Which strain along [010] under uniaxial stress gives PtRh2Mo (Pmm2) a volume per atom of 14.951 Å³, within 0.009 Å³? To find out, we calculate the volume per atom with MACE-MPA-0 in MACE 0.3.16 at several settings. We can carry out runs at 0, +0.75, +1.5 and +2.25 % and at no other settings.

The first run, at 0 %, gives 14.775 Å³. So far the value is too low. Physics gives a clear hint here: stretching a crystal usually gives it more volume. Following that hint, we move to +1.5 % and obtain 14.889 Å³. A linear estimate from the last two runs puts the target near +2.32 %. The nearest setting we can use is +2.25 %, and it gives 14.949 Å³. This is within the tolerance, and the search ends here after three runs.